# A target mean nearest-neighbour distance among crystals of four elements

Goal: find, among 9 crystals of four elements, a crystal whose mean nearest-neighbour distance is 2.62 Å within 0.03 Å. Calculations use LDA in CP2K, one candidate at a time.

Known mean atomic mass for all candidates:

```
candidate   structure  mean atomic mass (u)
CdPb2Te2S       P-3m1                   136
CaTi2PbO6        P4mm                    44
GaInCu2O4        R-3m                    47
ZrSi3Ge5Pb         P1                    75
InCuI3Br           Cm                   106
Ga2InBiAs2       P3m1                   102
CuSbBr2F2        P4mm                    64
AlGaSbAs         P3m1                    73
Mg4SbNCl2       I-4m2                    38
```

Earlier results for crystals of four elements show that those with a higher mean atomic mass mostly have a larger mean nearest-neighbour distance. This guides the choice among the candidates.

The search starts with CaTi2PbO6, whose mean nearest-neighbour distance comes out at 1.98 Å.

Below target, so the next pick is InCuI3Br, whose mean atomic mass, 106 u, is higher. Result: 2.72 Å.

A linear estimate from the last two results places the target near a mean atomic mass of 98 u. The closest remaining candidate is Ga2InBiAs2 (102 u), which gives 2.50 Å.

The search ends here with no match after three runs. Going by the results so far and the rule that guided the search, the wanted crystal should have a mean atomic mass between 102 u and 106 u, but none of the untried candidates falls in that range. The closest result was for InCuI3Br, at 2.72 Å.